At which pressure does the density of CdHgTeS (P4/mmm) come to 8.379 g/cm³, within 0.020 g/cm³? This is found out here by a series of calculations with PBEsol, carried out in Quantum ESPRESSO. The choice of settings is limited, since a run can be set up only at 0, 1.5, 3 and 4.5 GPa.

First, the calculation is run at 3 GPa, giving 8.556 g/cm³.

A value that is too high has been obtained. As pressure raises the density, the next run is made at 1.5 GPa. This run yields 8.393 g/cm³.

This is within the tolerance, so the search is complete.